## Finding the right share of S replaced by Te for a chosen lattice parameter a in CaMg2S3 (P-3m1)

At which share of S replaced by Te does the lattice parameter a of CaMg2S3 (P-3m1) reach 7.23 Å, within 0.02 Å? Calculations with PBEsol in the unnamed plane-wave code can answer this. Runs were possible at a fixed set of settings only. These were 0, 16.7, 50, 83.3 and 100 %.

A first calculation at 0 % gives 6.53 Å. With 16.7 %, the value is 6.71 Å. This setting comes next because the first run, at one end of the range, gave a value that was too low. Only one side was left to try. A straight line through the last two runs hits the target at about 65 %. The nearest available setting is 50 %. It gives 7.19 Å. Right direction, too small a step. At 83.3 %, further on, the result is 7.24 Å. That meets the target of 7.23 Å. The answer is 83.3 %, with 7.24 Å, found after four runs.